At what pressure does the minimum optical phonon frequency of Ni3Sn4 (C2/m) come to 105.7 cm⁻¹ (within 0.9 cm⁻¹)? To find out, we ran PBEsol calculations in the unnamed code. The available settings are 0, 5, 10, 15 and 20 GPa, and no others can be run.

At 0 GPa, the first calculation gives 96.0 cm⁻¹.

With the first run at one end of the range and its value too low, the remaining choices all lie on one side. Running 5 GPa gives 101.2 cm⁻¹.

A straight line through the last two runs reaches the target at about 9.3 GPa. The nearest available setting is 10 GPa, which gives 105.6 cm⁻¹.

This falls inside the tolerance, so the search is finished.